# Biaxial strain in the (001) plane as a control on the mean nearest-neighbour distance of HoAuSn (half-Heusler)

The aim is to find the biaxial strain in the (001) plane at which HoAuSn (half-Heusler) attains a mean nearest-neighbour distance of 2.939 Å, to within 0.002 Å. Calculations with MACE-MPA-0 in MACE 0.3.16 provide the answer. We restrict the runs to 0, +1, +2 and +3 %, and no intermediate settings are computed.

The search starts at 0 %, where the result is 2.905 Å. The value so far is too low. Since stretching a crystal usually moves its atoms apart, the search moves to +2 %, which gives 2.927 Å. Drawing a straight line through the two latest results puts the target near +3.1 %. At +3 %, the closest setting on offer, the result is 2.940 Å. This is within the tolerance of the target value, so the search ends.